The task is to find, among 13 crystals that contain gallium, one with a maximum zone-centre phonon frequency without LO shift of 350 cm⁻¹, give or take 20 cm⁻¹. Each candidate is calculated in turn with SevenNet-0+D3(BJ) in SevenNet.

Previous work has computed the bulk modulus for each candidate. The table collects these values.

| candidate | structure | bulk modulus (GPa) |
|---|---|---|
| Al3Ga5Se6S2 | P3m1 | 28 |
| La2AlGaO6 | R-3 | 172 |
| Ga3InS4 | P3m1 | 31 |
| GaIn3Se3S | P3m1 | 34 |
| Al2GaIn4P7 | R3m | 72 |
| YAl2GaN4 | P-42m | 165 |
| Ga2InBiO6 | P-3m1 | 160 |
| Ga8As3P5 | Pm | 75 |
| Ga7InSe7S | P3m1 | 32 |
| Ga6In2Se5S3 | P3m1 | 31 |
| AlGa3In2Sb6 | P3m1 | 45 |
| Sc5GaN6 | C2/m | 220 |
| AlGa3In2N6 | P3m1 | 169 |

In earlier results for crystals that contain gallium, those with a higher bulk modulus mostly had a higher maximum zone-centre phonon frequency without LO shift. This rule shapes which candidate comes next. The first calculation is for Sc5GaN6. It yields 689 cm⁻¹. The result is too high. The next pick is Ga8As3P5, with a lower bulk modulus of 75 GPa. It returns 337 cm⁻¹. This crystal is the one the search was looking for.